## Locating the strain along [111] under uniaxial stress at which MgO (rock salt) attains a target maximum zone-centre phonon frequency without LO shift

At which strain along [111] under uniaxial stress does MgO (rock salt) attain a maximum zone-centre phonon frequency without LO shift of 420.8 cm⁻¹ (tolerance 0.8 cm⁻¹)? This is addressed with LDA calculations performed in VASP 6.6.1. Calculations are available only at the following settings: -2.4, -1.6, -0.8 and 0 %.

Starting at 0 %, the calculation returns 415.6 cm⁻¹.

An extreme setting was tried first. Its result was too low, which leaves only the settings on one side of it. Of these, -0.8 % is run next and gives 421.0 cm⁻¹.

This lies within the tolerance, and the search ends.

The interpolated setting for exactly 420.8 cm⁻¹ is about -0.770 %.